The goal here is to find the biaxial strain in the (001) plane at which Zn3Cd4Te7 (Imm2) has an effective hole mass of 0.274 mₑ, within 0.050 mₑ. We answer this with PBE, using VASP. Keep in mind that the settings are fixed in advance. Only -2.4, -1.6, -0.8 and 0 % can be used.

We start at 0 %. This gives 0.174 mₑ. The first run was made at an extreme setting, and the result was below the target. This leaves settings on one side only. We therefore try −1.6 % next and obtain 0.180 mₑ. Since the last step fell short of the target, we go on to −2.4 %. The result is 0.410 mₑ. The target 0.274 mₑ lies between the results for −2.4 % and −1.6 %, which are neighbouring settings, but neither result is within the tolerance. The closest is −1.6 %, with 0.180 mₑ. A straight line between the two results reaches the target at about −1.93 %.